I want the strain along [100] under uniaxial stress at which the mean nearest-neighbour distance of GaAlP2 (P-4m2) reaches 2.4078 Å, within 0.0005 Å. I calculate it with GFN1-xTB in tblite. My choice is limited to -1.5, -0.75, 0, +0.75 and +1.5 %.

First run, at +0.75 %: 2.4093 Å. So far the result is too high. I know that stretching a crystal usually moves its atoms apart. That points to −0.75 %, and there I got 2.4035 Å.

Bracketed by −0.75 % and +0.75 %. I try 0 %, which lies between, and get 2.4080 Å. This is close enough to 2.4078 Å. The search ends after three runs.